We search 11 crystals that contain fluorine for a band gap of 1.17 eV, within 0.20 eV, and calculate the band gap for one candidate at a time with PBEsol in the unnamed code.

The table below lists the volume per atom for each candidate, taken from earlier calculations.

| candidate | structure | volume per atom (Å³) |
|---|---|---|
| MgF2 | Pa-3 | 10.1 |
| KCdCO3F | P-6m2 | 13.9 |
| HgF2 | fluorite | 14.2 |
| KMgF3 | Cmmm | 12.7 |
| Rb2GeF6 | Fm-3m | 17.3 |
| RbVF3 | cubic perovskite | 14.7 |
| PbF2 | anatase | 23.2 |
| CaF2 | Pnma | 12.2 |
| Zn3Sb4O6F6 | I-43m | 14.3 |
| BaMgSbF | P4/nmm | 25.2 |
| NaF | CsCl type | 11.2 |

For crystals that contain fluorine, earlier results link a larger volume per atom to a smaller band gap in most cases, and this guides the choice.

The search opens with Rb2GeF6, which gives 6.25 eV. With the result above the target, we turn to a larger volume per atom. The candidate BaMgSbF has a volume per atom of 25.2 Å³ and gives 1.16 eV. This matches 1.17 eV within the tolerance, so the search ends here after two runs.